I want to know at which biaxial strain in the (001) plane the in-plane stress of Ba2YInSe5 (Cmc2_1) reaches 0.478 GPa, within 0.060 GPa. I answer this with PET-MAD-S 1.6 calculations in UPET. The available runs cover -1, -0.5, +0.5 and +1 % and nothing in between.

My first calculation is at -1 %. It gives -0.673 GPa. With the value too low, I used what is known from physics: more stretching needs more tensile stress. That pointed me to -0.5 %, and the run gave -0.344 GPa.

Since the last step fell short, I continue to +0.5 % and get 0.286 GPa. A linear estimate gives about +0.80 %. The nearest available setting is +1 %, and there the value is 0.585 GPa. I found no setting that works. +0.5 % and +1 % are neighbouring settings, and the target of 0.478 GPa lies between their results, but neither result is within the tolerance. The closer one is +1 %, at 0.585 GPa. A straight line between the two results reaches the target at about +0.82 %.